For K2NaCl3 (P-3m1), I want the biaxial strain in the (0001) plane that puts the band gap at 7.931 eV, within 0.007 eV. The runs use G0W0@PBE in ABINIT 10.8.3. I used structures that had been relaxed beforehand with PBE. My calculations cover -2.4, -1.2, 0, +1.2 and +2.4 % and nothing else.

The first run, at +2.4 %, gives 7.721 eV. The first run uses the setting at one end of the range and gives a value that is too low. Only settings on one side remain, so 0 % comes next. It gives 7.858 eV.

Drawing a straight line through the last two results, I expect the target at about -1.3 %. At -1.2 %, the nearest setting, I get 7.912 eV. That moved in the right direction but fell short, so the next run is at -2.4 %, further on, with 7.930 eV. This result is within the tolerance, which ends the search after four runs.